We want the biaxial strain in the (001) plane at which ZrTi3NbN5 (I4mm) has a density of 6.109 g/cm³, to within 0.030 g/cm³. To find it we run r2SCAN in the unnamed plane-wave code at several settings. Only -3, -1.5, 0, +1.5 and +3 % are available as settings for a run.

We start at 0 % and get 6.397 g/cm³. Our last value was too high, and since stretching a crystal usually lowers its density, we know where to look next. The run at +1.5 % gives 6.253 g/cm³. A linear estimate from the last two runs points to about +3.0 %. We run at the closest available setting, +3 %, and get 6.112 g/cm³. The result lies within the tolerance, and we stop the search at this point.